### Finding a crystal with a target Young's modulus among crystals that contain bismuth

Out of 9 crystals that contain bismuth, which one has a Young's modulus of 97 GPa, to within 7 GPa? I calculated the candidates one by one with MACE-MPA-0 in MACE. For each candidate we already have the mean nearest-neighbour distance from earlier calculations:

| candidate | structure | mean nearest-neighbour distance (Å) |
|---|---|---|
| Na2VBiO6 | R3 | 2.0183 |
| Zr2GaBiTe2 | P-4m2 | 2.9630 |
| LaCeAu2Bi2Sb2 | Pmm2 | 3.1144 |
| AgBi3 | Cu3Au type | 3.4457 |
| BaSrBiSb5 | P4/mmm | 3.4939 |
| LuAl2BiO6 | Fm-3m | 2.0252 |
| NaLiHf4Bi2O12 | Pm | 2.1290 |
| Ba2FeBiO6 | Fm-3m | 2.2439 |
| Ba2SrBiP | P4/mmm | 3.2214 |

For crystals that contain bismuth, earlier results show that those with a larger mean nearest-neighbour distance mostly have a lower Young's modulus. That helps decide which candidate to try next.

For the first calculation I took NaLiHf4Bi2O12. The result is 193 GPa.

Too high, so the next choice is Zr2GaBiTe2, whose mean nearest-neighbour distance is larger at 2.9630 Å. The result is 119 GPa.

A linear estimate based on the last two results points to a mean nearest-neighbour distance of around 3.2109 Å. I took Ba2SrBiP, whose mean nearest-neighbour distance of 3.2214 Å is closest, and got 35 GPa.

Drawing a straight line through the last two points, the target corresponds to a mean nearest-neighbour distance near 3.0307 Å. The nearest remaining crystal is LaCeAu2Bi2Sb2 (3.1144 Å), which gives 71 GPa.

So the search stops here without a hit. From what we have computed and the rule we followed, the mean nearest-neighbour distance of the wanted crystal should lie between 2.9630 Å and 3.1144 Å. None of the remaining untried candidates lies there, and the nearest value we found was 119 GPa, for Zr2GaBiTe2.